### Matching a wanted density within crystals of four elements

This search goes through 12 crystals of four elements looking for a density of 7.67 g/cm³, within 0.10 g/cm³. We run PBE+D3(BJ) in GPAW 26.7.0 on one candidate at a time. Below is the mean atomic mass for every candidate, known before the search starts.

```
candidate    structure  mean atomic mass (u)
NbV3Se4S4        P-6m2                 57.49
Mg4SiSnO8        F-43m                 26.57
TiWSe2S2          P3m1                 75.63
NbReMo2S8         P3m1                 60.62
Ga2In2TeSe3       P3m1                 91.70
GaCuBr2Cl2          Cm                 60.66
TaPtAs2Cl2          Pm                 99.46
Sn4Te3Se3S2       P3m1                 96.56
ZrSn4Se2S8        P3m1                 65.37
GaSbTe2S           R3m                 95.75
AlAgNCl            R3m                 46.08
HfTi4Se5S5        P3m1                 61.67
```

Among crystals of four elements, a higher mean atomic mass has mostly gone with a higher density in earlier results, so that is our guide here.

Starting with ZrSn4Se2S8, we get a density of 4.74 g/cm³. That is too low, so we moved to a crystal with a higher mean atomic mass: TaPtAs2Cl2, at 99.46 u. It gives 7.98 g/cm³. Going by a linear estimate from the last two results, the target lies at a mean atomic mass of about 96.20 u. The best match left is Sn4Te3Se3S2 at 96.56 u, giving 6.11 g/cm³. After three runs, we have not found the crystal we were looking for. The results and the search rule point to a mean atomic mass between 96.56 u and 99.46 u, aiming at 7.67 g/cm³, yet no candidate left to try has a value there. Of everything computed, TaPtAs2Cl2 came closest with 7.98 g/cm³.